### Adjustment of strain along [100] under uniaxial stress to reach a specified band gap for Sc2AlGaB2N6 (Cm)

The strain along [100] under uniaxial stress required for the band gap of Sc2AlGaB2N6 (Cm) to reach 2.156 eV, within a tolerance of 0.009 eV, is located by a series of PBE runs in CP2K. Runs could be performed at -2, -1, 0, +1 and +2 % only.

The search is started at 0 %, where 2.128 eV is obtained. The result is too low. Since a single run does not indicate which direction to take, a further calculation at -1 % is made, yielding 2.173 eV. No setting meets the tolerance. The neighbouring settings -1 % and 0 % give results either side of the target of 2.156 eV, but neither lies close enough. The nearer is -1 %, with 2.173 eV, and a straight line between the two results reaches 2.156 eV at about -0.6 %.